# Searching crystals of space group P-3m1 for a given density

Among 11 crystals of space group P-3m1, which one has a density of 2.994 g/cm³, within 0.200 g/cm³? I find out with PBE calculations in the unnamed plane-wave code, one crystal at a time. The mean atomic mass of each candidate is already known and listed below.

```
candidate,mean atomic mass (u)
Co3Si2,47
Li2H,5
TaAgS2,88
ZnGa4O2,54
Se,79
Ge3P2,56
Gd2ZrN3,75
Sc5Al,42
NaB4,13
Al4B3P,21
Ge2Sb2Te,103
```

To pick candidates, I rely on what earlier results show for crystals of space group P-3m1: those with a higher mean atomic mass mostly have a higher density.

For Se, the first candidate, I get a density of 5.118 g/cm³.

Too high. The next candidate should have a lower mean atomic mass, so I pick ZnGa4O2 (54 u), which gives 5.082 g/cm³.

The result is above the target. I therefore choose Al4B3P, with a lower mean atomic mass of 21 u, and get 2.986 g/cm³.

It matches the target of 2.994 g/cm³ within the tolerance, so this is the crystal I was looking for.